Runs with PBEsol in VASP 6.6.1 determine at which pressure the Fermi velocity of Ca2N (R-3m) comes to 4.323 ×10⁵ m/s, within 0.010 ×10⁵ m/s. The settings open to calculation are 0, 1, 2 and 3 GPa, and no others.

The search starts at 0 GPa, with a result of 4.590 ×10⁵ m/s. Because the first run, at the end of the range, already came out too high, the search moves to the remaining side and continues with 2 GPa: 4.412 ×10⁵ m/s.

The last two runs, joined by a straight line, put the target at about 3.0 GPa. The run at 3 GPa, nearest available, gives 4.330 ×10⁵ m/s. That is close enough to the target, so the search stops here.